### Adjustment of strain along [001] under uniaxial stress to meet a volume per atom specification for GaIn2BiSb2 (Imm2)

This memo reports a search for the strain along [001] under uniaxial stress at which GaIn2BiSb2 (Imm2) has a volume per atom of 35.342 Å³, to within 0.030 Å³. All runs use PET-OMat-S in UPET. Runs are available only at -4.5, -3, -1.5 and 0 %.

A first calculation at −4.5 % returns 35.077 Å³. Current result: too low. It is known that stretching a crystal usually gives it more volume. That points to −3 %, which gives 35.251 Å³. Not far enough yet. At −1.5 %, one step further, the result is 35.419 Å³. No available setting meets the target. Neighbours −3 % and −1.5 % bracket 35.342 Å³, yet both miss the tolerance. Closest: −1.5 %, at 35.419 Å³. Linear interpolation puts the target at about −2.2 %.

The table below gives every run from this memo, in order of execution.

| strain (%) | volume per atom (Å³) |
|---|---|
| −4.5 | 35.077 |
| −3 | 35.251 |
| −1.5 | 35.419 |